## Finding the strain along [010] under uniaxial stress at which LaInO3 (Pnma) reaches a target minimum direct gap

The goal is a minimum direct gap of 2.731 eV for LaInO3 (Pnma), within 0.004 eV, by adjusting the strain along [010] under uniaxial stress. The runs below were done with PBE in Quantum ESPRESSO. The set of settings is fixed at -1.5, -0.75, 0, +0.75 and +1.5 %, and runs outside that set are not possible.

At +0.75 % the result is 2.686 eV. Since the result is too low and a single run cannot tell the direction, I checked +1.5 % as well. The result there is 2.664 eV. Drawing a straight line through the last two points puts the target near -0.78 %. I used -0.75 %, the closest available setting, and got 2.729 eV. This result is close enough to 2.731 eV, and the search ends after three runs.

To keep track, this table collects each run mentioned above in chronological order.

| strain (%) | minimum direct gap (eV) |
|---|---|
| 0.75 | 2.686 |
| 1.5 | 2.664 |
| -0.75 | 2.729 |